### Search for a target ionisation energy among films with (100) faces

The ionisation energy of 13 films with (100) faces is calculated one candidate after another with r2SCAN in the unnamed code, until one is within 0.1 eV of 6.3 eV.

Values of the mean nearest-neighbour distance from earlier calculations are available for the candidates and are summarised below.

| candidate | crystal structure | film | mean nearest-neighbour distance (Å) |
|---|---|---|---|
| Ga5AsP3N(100) | Imm2 | 5.6 Å | 2.23 |
| Sr2Ca2Bi2O(100) | Imm2 | 4.8 Å | 2.70 |
| SrHfO3(100) | Pnma | 5.8 Å | 2.08 |
| CdHgS2(100) | Pna2_1 | 14.3 Å | 2.50 |
| AlCu2BS4(100) | I-4 | 7.6 Å | 2.02 |
| KLaHf2O6(100) | I-42m | 11.4 Å | 2.13 |
| CoSbS(100) | Pmn2_1 | 3.6 Å | 2.25 |
| Ca4P2O(100) | I4/mmm | 4.5 Å | 2.53 |
| CuAsS(100) | Pnma | 22.5 Å | 2.26 |
| BaZn2P2(100) | I4/mmm | 7.9 Å | 2.53 |
| Ga2In3As5(100) | Imm2 | 4.2 Å | 2.48 |
| TeO2(100) | P2_12_12_1 | 6.4 Å | 1.87 |
| Zn4TeSe2S(100) | I-42m | 14.2 Å | 2.36 |

The choice was guided by earlier results for films with (100) faces, in which a larger mean nearest-neighbour distance mostly comes with a lower ionisation energy. For the first candidate, Sr2Ca2Bi2O(100), the result is 2.6 eV. Too low a value calls for a smaller mean nearest-neighbour distance. The next candidate, AlCu2BS4(100) with 2.02 Å, gives 5.7 eV. From the last two results, a linear estimate gives roughly 1.89 Å for the mean nearest-neighbour distance. The candidate left that comes nearest is TeO2(100) (1.87 Å). It gives 6.7 eV. Based on the results and the rule used to guide the search, the crystal sought should have a mean nearest-neighbour distance between 1.87 Å and 2.02 Å. None of the remaining candidates falls within these limits, so the search was stopped. The nearest value came from TeO2(100) (6.7 eV).